The task is to find, among 9 crystals that contain manganese, one whose minimum direct gap is 1.534 eV within 0.050 eV. Candidates are calculated one by one with PBE, using GPAW.

The following table gives the mean atomic mass, known already, for all candidates.

| candidate | structure | mean atomic mass (u) |
|---|---|---|
| MnCdSe2 | I-42d | 81.32 |
| MnCdTe2 | I-42d | 105.64 |
| KMnBi | P4/nmm | 101.01 |
| ZrMn2SnO6 | R3 | 41.58 |
| BaMnSbF | P4/nmm | 83.26 |
| MnCdS2 | I-42d | 57.87 |
| Nb2MnCoSb2 | R3m | 90.53 |
| Mn2BiBr | P-6m2 | 99.69 |
| MnF2 | P4_2/mnm | 30.98 |

Among crystals that contain manganese, a higher mean atomic mass has mostly gone together with a smaller minimum direct gap in earlier results, and the search makes use of this.

The search starts with MnF2. Its minimum direct gap is 2.162 eV. Being too high, the value points to a higher mean atomic mass. Accordingly, MnCdS2 (57.87 u) is calculated next, giving 1.507 eV. Since this falls within the tolerance, the search is complete and this crystal is the answer.